Here is how I searched 15 point defects in crystals that contain nitrogen for a change in volume per atom of 2.3 %, within 0.3 %. The runs used LDA in SIESTA, one candidate at a time.

These are the distances to the site's neighbours from earlier calculations, one per candidate.

<table>
<tr><th>candidate</th><th>crystal structure</th><th>defect</th><th>mean distance to neighbours (Å)</th></tr>
<tr><td>BN</td><td>Fmm2</td><td>C-doped, cell of 24 atoms</td><td>1.512</td></tr>
<tr><td>HfTi5N6</td><td>P2/m</td><td>20% W</td><td>2.131</td></tr>
<tr><td>GaAlN2</td><td>P-4m2</td><td>12.5% Ge</td><td>1.894</td></tr>
<tr><td>Ti3Nb2N5</td><td>I4/mmm</td><td>10% P</td><td>2.217</td></tr>
<tr><td>Y2Sc3N5</td><td>Immm</td><td>20% C</td><td>2.339</td></tr>
<tr><td>ZrN</td><td>rock salt</td><td>12.5% V</td><td>2.208</td></tr>
<tr><td>TaNb4N5</td><td>Amm2</td><td>20% C</td><td>2.215</td></tr>
<tr><td>Al2InN3</td><td>Cmc2_1</td><td>16.7% O</td><td>1.972</td></tr>
<tr><td>ZrTi3Nb2N6</td><td>P4/mmm</td><td>16.7% C</td><td>2.137</td></tr>
<tr><td>Si3N4</td><td>P6_3/m</td><td>6.25% C</td><td>1.806</td></tr>
<tr><td>Sc5InN6</td><td>P-3m1</td><td>16.7% Si</td><td>2.789</td></tr>
<tr><td>Ti4NbN5</td><td>Immm</td><td>10% O</td><td>2.197</td></tr>
<tr><td>Sc3Al2N5</td><td>R-3m</td><td>20% O</td><td>2.202</td></tr>
<tr><td>InN</td><td>zinc blende</td><td>Si-doped, cell of 32 atoms</td><td>1.797</td></tr>
<tr><td>TiN</td><td>rock salt</td><td>12.5% Pd</td><td>2.221</td></tr>
</table>

I chose by distance to the site's neighbours. In earlier results for point defects in crystals that contain nitrogen, crystals with a larger distance to the site's neighbours mostly have a larger change in volume per atom.

I started with Sc5InN6 with 16.7% Si, which gave 10.5 %.

Too high. Next was Al2InN3 with 16.7% O, with a smaller distance to the site's neighbours of 1.972 Å. The result was 2.4 %.

This one fits, so I stopped here.